Problem: find the biaxial strain in its plane for which the calculated mean nearest-neighbour distance of InAsS4 (single layer) lies within 0.0010 Å of 2.4607 Å. Method: MACE-MPA-0, in MACE. Only the following settings are available for runs: 0, +1, +2 and +4 %.

We begin at 0 % and obtain 2.4572 Å.

Our current result is too low. We know that stretching a crystal usually moves its atoms apart, and this tells us to move to +1 %. There the value is 2.4607 Å. This result is close enough to the target of 2.4607 Å, and we stop here after two runs.